## Locating the strain along [1-100] under uniaxial stress that yields the required density in SiGe (wurtzite)

This entry records a search for the strain along [1-100] under uniaxial stress that brings the density of SiGe (wurtzite) to 3.919 g/cm³, with a tolerance of 0.004 g/cm³. Each run uses Tersoff in LAMMPS. Calculations are available only at -2, -1, 0, +1 and +2 %.

Starting at 0 %, the result is 3.931 g/cm³. At this stage the result is too high. It is known that stretching a crystal usually lowers its density, so the search moved to +2 %, which gave 3.887 g/cm³. The last two runs, joined by a straight line, reach the target at approximately +0.5 %. The next run is therefore at +1 %, which gives 3.909 g/cm³. The search ends without a match. Settings 0 % and +1 % are neighbours whose results bracket 3.919 g/cm³, yet both fall outside the tolerance. Of the two, +1 % comes closest at 3.909 g/cm³. Linear interpolation puts the target at roughly +0.5 %.